The target is a density of 13.502 g/cm³ for ThAu (Cmcm), with a tolerance of 0.008 g/cm³. We vary the biaxial strain in the (001) plane and compute each setting with r2SCAN in the unnamed code. The setup permits runs at 0, +0.5, +1 and +1.5 %. No intermediate or further settings enter the calculation.

We start at 0 % and obtain 13.652 g/cm³. The current value is too high. Since stretching a crystal usually lowers its density, the search moves to +1 %, which gives 13.547 g/cm³. A linear estimate from the last two runs places the target near +1.43 %. We run at +1.5 %, the closest setting available, and obtain 13.498 g/cm³. This lies within the tolerance, and the search ends after three runs.